We sought the strain along [110] under uniaxial stress at which the density of SrC2 (I4/mmm) reaches 3.25 g/cm³ to within 0.01 g/cm³, using PBE calculations in VASP 6.6.1. Runs are available at -2, -1, 0, +1 and +2 % and at no other settings.

We began at 0 %, which yielded 3.20 g/cm³. The value obtained so far was too low. Since stretching a crystal usually lowers its density, the next run used -1 %, which gave 3.22 g/cm³.

From a linear estimate through the last two runs, the target should be reached at roughly -2.5 %. At -2 %, the closest accessible setting, the value was 3.25 g/cm³. The result is within the tolerance, and no further runs were needed. In total the search took three runs.